Search among crystals that contain oxygen for a target minimum direct gap

The minimum direct gap of 13 crystals that contain oxygen is calculated one by one with PBE+D3(BJ) in GPAW 26.7.0 until one comes to 2.8 eV within 0.1 eV. Before these calculations, all structures had been relaxed with PBE.

For every candidate the mean atomic mass is available beforehand:

| candidate | structure | mean atomic mass (u) |
|---|---|---|
| AlInO3 | C2/m | 38.0 |
| Mg5ZnO6 | C2/m | 23.6 |
| Mg2Zn3O5 | Imm2 | 32.5 |
| MgZn3O4 | Cm | 35.6 |
| TeO2 | P2_12_12_1 | 53.2 |
| MgZnO2 | P4/nmm | 30.4 |
| AlGa3O6 | R3 | 33.2 |
| ZnO | wurtzite | 40.7 |
| MgSiO3 | R32 | 20.1 |
| AlGaN2O8 | C2 | 21.1 |
| PbGeO3 | R32 | 65.6 |
| Zn3Sn2O5 | Imm2 | 51.4 |
| SnSiO4 | C2 | 35.1 |

Among crystals that contain oxygen, a higher mean atomic mass has mostly gone with a smaller minimum direct gap in earlier results. The choice of the next candidate relies on this, within crystals that contain oxygen only.

First candidate: AlInO3, giving 2.3 eV.

Too low: the search moves to a lower mean atomic mass, choosing AlGa3O6 (33.2 u). The result is 3.2 eV.

Linear estimate: a mean atomic mass of about 35.3 u. The nearest remaining candidate, SnSiO4 (35.1 u), gives 2.9 eV.

This matches the target of 2.8 eV within the tolerance, so the crystal is the one looked for.